The aim is to find the share of Hf replaced by Sc at which the lattice parameter a of Hf2Ag (I4/mmm) reaches 3.1891 Å, within 0.0007 Å. This is determined by calculations with r2SCAN in VASP 6.6.1. Only the settings 0, 5.56, 10 and 25 % can be used for the runs.

The search was started at 5.56 %, where a value of 3.1978 Å was obtained.

As the result lies above the target and the trend is not yet known, a second point was calculated at 0 %, with the result 3.1991 Å.

The change went the wrong way, so 25 % was calculated next, on the other side, giving 3.1849 Å.

The target lies between the results at 5.56 % and 25 %, so 10 %, between the two, was tried next. It gave 3.1895 Å.

This is within the tolerance of the target, and the search was ended after four runs.

An exact value of 3.1891 Å would be expected at approximately 11.30 %, by interpolation between the runs.